# Step by step: matching a target maximum zone-centre phonon frequency without LO shift among crystals that contain tin

We have 13 crystals that contain tin, and we want to find one with a maximum zone-centre phonon frequency without LO shift of 395.9 cm⁻¹, within 20.0 cm⁻¹. The maximum zone-centre phonon frequency without LO shift is calculated with MACE-MPA-0 in MACE 0.3.16, one candidate at a time. For each candidate, the volume per atom is already known from earlier calculations. The table that follows lists them.

| candidate | structure | volume per atom (Å³) |
|---|---|---|
| Ca3Ti2SnO9 | P4/mmm | 12.34 |
| FeCo2Sn3 | Cmmm | 17.25 |
| Pt4GeSn | P-6m2 | 16.57 |
| SiSnS4 | F-43m | 51.29 |
| Si5Ge3Sn2 | R3m | 23.88 |
| GeSnPb7C7 | P3m1 | 19.99 |
| Cu5Sn | R32 | 13.60 |
| Zr2Sn2SeS7 | Cm | 24.65 |
| Al2SiSnO6 | R3 | 10.21 |
| SrCaZrSnO6 | P4/mmm | 14.16 |
| Nb6AlSnC2 | Fm-3m | 15.61 |
| NbSnPb2O6 | Fm-3m | 14.03 |
| BaMgSn2O6 | P4/mmm | 13.75 |

Earlier results for crystals that contain tin show that those with a larger volume per atom mostly have a lower maximum zone-centre phonon frequency without LO shift. We can use this to guide our choice among the candidates.

The first candidate is BaMgSn2O6. Its maximum zone-centre phonon frequency without LO shift comes out as 762.2 cm⁻¹. Since the value exceeds the target, the next candidate should have a larger volume per atom. The calculation for Si5Ge3Sn2, whose volume per atom is 23.88 Å³, gives 389.3 cm⁻¹. That is within the tolerance, which means we have found the crystal we wanted.